Here the aim was a lattice thermal conductivity at 300 K of 6.4 W/(m K), within 0.5 W/(m K), among 10 crystals of space group P-3m1. Each candidate was calculated in turn at the PBEsol level in VASP.

For each candidate, the table below lists the transverse speed of sound from earlier calculations.

```
candidate   transverse speed of sound (km/s)
Pb3SeS2                                 2.01
SrCd2P2                                 2.65
BaCaLi2Bi2                              2.11
Lu2InN3                                 3.19
Ca2MgS3                                 3.97
Ca2MgTe3                                2.37
Sc2GaN3                                 4.71
Y2SO2                                   3.73
Ca2MgSe3                                2.96
Sr2CaSe3                                2.63
```

Guided by earlier results for crystals of space group P-3m1, candidates were chosen on the basis that a higher transverse speed of sound mostly goes with a higher lattice thermal conductivity at 300 K among them.

With Lu2InN3 as the first candidate, the lattice thermal conductivity at 300 K is 14.3 W/(m K). Being too high, the value calls for a lower transverse speed of sound. For Pb3SeS2, with 2.01 km/s, the result is 1.5 W/(m K). Assuming a linear relation between the last two points, the target corresponds to a transverse speed of sound of roughly 2.46 km/s. Among the candidates left, Ca2MgTe3 is closest at 2.37 km/s, and it yields 4.0 W/(m K). From the last two results, a straight line meets the target at a transverse speed of sound of roughly 2.72 km/s. Among those left, SrCd2P2 is nearest with 2.65 km/s, and its result is 4.1 W/(m K). The result falls short of the target. Moving to a higher transverse speed of sound, we calculated Ca2MgSe3 (2.96 km/s) and obtained 6.4 W/(m K). With this result within the tolerance, the crystal meets the target of 6.4 W/(m K), and no further candidates were examined.